At which strain along [0001] under uniaxial stress does the effective hole mass of Li2TaNbO6 (R3) reach 2.015 mₑ, within 0.010 mₑ? I answer this with PBE calculations in SIESTA 5.4.2. Only the following settings can be used for a run: -1, 0, +1 and +2 %.

My first run is at 0 % and gives 1.905 mₑ. The value is below the target. With a single run I cannot tell which direction raises it, so I try +2 % next and get 1.803 mₑ. The direction was wrong, so the next run is at -1 %, on the other side. It yields 2.012 mₑ. This result is close enough to the target of 2.015 mₑ, and I end the search after three runs.